Which of 13 crystals with the half-Heusler structure has an elastic constant C44 of 44.2 GPa, within 3.0 GPa? The elastic constant C44 is calculated with PBEsol in the unnamed plane-wave code, one candidate at a time. Earlier calculations give the formation energy for each candidate, as follows.

\begin{tabular}{lr}
\hline
candidate & formation energy (eV/atom) \\
\hline
ZrNiGe & -0.847 \\
TiNiSi & -0.824 \\
VRuSi & -0.250 \\
LiMgBi & -0.286 \\
VPtSi & -0.374 \\
NbNiSi & -0.429 \\
InAuSn & -0.209 \\
MgZnSn & -0.123 \\
ZrPtGe & -1.034 \\
HfRhBi & -0.656 \\
FeNiSb & 0.052 \\
TiNiGe & -0.749 \\
HfNiGe & -0.792 \\
\hline
\end{tabular}

Within crystals with the half-Heusler structure, earlier results show formation energy and elastic constant C44 mostly moving in opposite directions, a higher formation energy with a lower elastic constant C44. This guides the search.

For TiNiSi, the first candidate, the elastic constant C44 is 109.5 GPa.

The value lies above the target, so MgZnSn is chosen for its higher formation energy, −0.123 eV/atom. It yields 27.8 GPa.

The last two results, joined by a straight line, suggest a formation energy of about −0.264 eV/atom. The nearest candidate still available is VRuSi at −0.250 eV/atom. It gives 45.1 GPa.

This is within the tolerance, and the search stops at this crystal after three runs.